LDA calculations with VASP 6.6.1 locate the pressure giving NaBrF (I4/mmm) a lattice parameter c of 17.93 Å (tolerance 0.02 Å). The accessible settings are restricted to 0, 1.5, 3 and 4.5 GPa.

A first calculation at 0 GPa yields 18.37 Å. With the value too high, the next step follows from physics: pressure usually shortens the lattice parameters. Hence 3 GPa, giving 18.06 Å. Linear estimation puts the target at about 4.3 GPa. The nearest setting available is 4.5 GPa, giving 17.94 Å. This is within tolerance, and the search ends.